**Adjusting the biaxial strain in its plane to reach a target minimum optical phonon frequency in Mo2Se3S (single layer)**

Here it is shown how the biaxial strain in its plane can be found at which the minimum optical phonon frequency of Mo2Se3S (single layer) equals 100.43 cm⁻¹ to within 0.50 cm⁻¹. Each run is a calculation with CHGNet 0.3.0 in the chgnet package. It should be kept in mind that runs are possible at 0, +0.75, +1.5 and +2.25 % and at no other settings.

A value of 93.87 cm⁻¹ is found in the first run, which is made at +2.25 %.

The first run was made at an end of the range, and the value obtained was too low. Only the settings on one side therefore remain, so +0.75 % is tried next. It gives 100.12 cm⁻¹.

The difference from the target, 100.43 cm⁻¹, is now within the tolerance, so the search can be ended.